# Tuning the volume per atom of FeNi4Ru3 (R-3m) by pressure

Which pressure gives FeNi4Ru3 (R-3m) a volume per atom of 12.212 Å³, within 0.020 Å³? Runs with RPBE in VASP 6.6.1 settle it. The available settings are 0, 2.5, 5 and 7.5 GPa, and no others.

We start at 0 GPa and obtain 12.512 Å³. The value so far is too high. Since pressure lowers the volume per atom, the next setting is 5 GPa, which gives 12.226 Å³. That meets the target 12.212 Å³ within the tolerance. Search complete after two runs.